We have 14 crystals that contain silicon. We want one with an elastic constant C13 of 38.0 GPa, give or take 4.0 GPa. Each candidate is calculated separately with MACE-MPA-0 in MACE. Earlier calculations already give the volume per atom for each candidate. The table shows them.

```
candidate     structure  volume per atom (Å³)
ZrHfSiGeO8          I-4                10.415
ZrV2Si2          I4/mmm                15.230
HfSi2SnO8           I-4                 9.998
Si2GeSnC2          P3m1                15.794
TiTa2SiC4          P3m1                12.957
Ti2Si3C5            R3m                11.659
Ga2SiS            I-42d                21.892
ZrMoSi            P-62m                16.824
Zr2HfSiO8         I-4m2                12.574
La2MgSiO6           R-3                11.309
MnPdSi            P-62m                13.985
AlAgSiS4            I-4                22.443
ZrSiO            P4/nmm                13.347
Ni2Pd5Si2Ge2       P3m1                15.051
```

For crystals that contain silicon, a larger volume per atom mostly goes with a lower elastic constant C13. That is what earlier results show. So it guides which candidate we pick. Take Zr2HfSiO8 first. It gives 135.8 GPa. That is too high. So we want a crystal whose volume per atom is larger. We take AlAgSiS4, with a volume per atom of 22.443 Å³. It gives 35.8 GPa. That result falls inside the tolerance. The search ends here with this crystal, after two runs.